Which of 14 crystals that contain indium has a formation energy of −1.52 eV/atom within 0.06 eV/atom? Candidates are calculated one at a time with MACE-MPA-0 in MACE.

For each candidate, mean nearest-neighbour distance is already available from earlier calculations:

```
candidate            mean nearest-neighbour distance (Å)
AlGaIn2Sb4 (P-4m2)                                 2.739
Cs2InAuCl6 (Pmn2_1)                                2.706
InCuC2O6 (R-3)                                     1.492
ScAl2InN4 (Imma)                                   2.131
InCuGe2O6 (R3)                                     1.947
YGa2InO6 (P-3m1)                                   2.012
GaInP2 (P4/mmm)                                    2.673
GaInAsP (Ima2)                                     2.480
Al2GaInP3N (Pm)                                    2.188
Ba3Zr3In2C2 (P-4m2)                                2.669
Al3Ga2InAs6 (Pm)                                   2.488
AlInFe2Co4 (R-3m)                                  2.442
LiInS2 (R3m)                                       2.485
InNiAg (P3m1)                                      2.715
```

Earlier results for crystals that contain indium show that a larger mean nearest-neighbour distance mostly goes with a higher formation energy. This guides the choice among crystals that contain indium.

Candidate 1: GaInAsP. Result: −0.29 eV/atom. The last value is too high. Moving to a smaller mean nearest-neighbour distance, the next candidate is InCuGe2O6, with 1.947 Å. It gives −1.52 eV/atom. This crystal satisfies the requirement, so no further candidates are checked. Total: two runs.